**Selecting the biaxial strain in the (001) plane for a given in-plane stress in AlB2N3 (I-4m2)**

The aim is to determine the biaxial strain in the (001) plane at which the in-plane stress of AlB2N3 (I-4m2) reaches 4.97 GPa to within 1.00 GPa. The question is addressed through calculations with MS2 in VASP. Runs were possible at -1.6, -0.8, +0.8 and +1.6 % only, and the discussion below is confined to these settings.

The first calculation, at -1.6 %, gives -10.92 GPa. At -0.8 %, the calculation gives -5.29 GPa. This setting was selected because the preceding value was too low and because more stretching needs more tensile stress. Linear estimation from the two latest runs suggests a setting of about +0.66 %. The nearest available choice, +0.8 %, is calculated next and yields 4.96 GPa. The deviation from the target is within the tolerance. The search is accordingly complete after three runs.